We searched for the biaxial strain in its plane that brought the mean nearest-neighbour distance of GeSeS (single layer) to 2.454 Å, to within 0.003 Å, using PBE+D3(BJ) calculations in VASP 6.6.1. Only a fixed set of settings was available for the simulations: -3, -1.5, 0, +1.5 and +3 %.

At +1.5 %, the starting point, the result was 2.500 Å. The value so far was too high. Since stretching a crystal usually moves its atoms apart, the next run used 0 %, which gave 2.483 Å. A straight line through the last two runs reached the target at about -2.6 %. The nearest available setting was -3 %, which gave 2.455 Å. That settled it. The result lay within the tolerance, and three runs had been enough.

Each run mentioned above is listed here in the order in which it was done.

```
strain (%)  mean nearest-neighbour distance (Å)
1.5                                       2.500
0                                         2.483
-3                                        2.455
```